The biaxial strain in the (110) plane at which the maximum zone-centre phonon frequency without LO shift of BaTiO3 (P4mm) reaches 541 cm⁻¹, within 1 cm⁻¹, was sought by calculations at the r2SCAN level with the unnamed code. The accessible settings are restricted to -2.4, -1.6, -0.8 and 0 %, and no runs are possible at any other value.

A first calculation was made at 0 %, yielding 551 cm⁻¹.
A value above the target was obtained in the first run, which used a setting at one end of the range. The search is therefore continued on the one remaining side, with -1.6 %. The result is 533 cm⁻¹.
A straight line through the last two runs reaches the target at about -0.89 %. The nearest available setting, -0.8 %, was used next and gave 541 cm⁻¹.
The tolerance is met, and the search is concluded with three runs in total.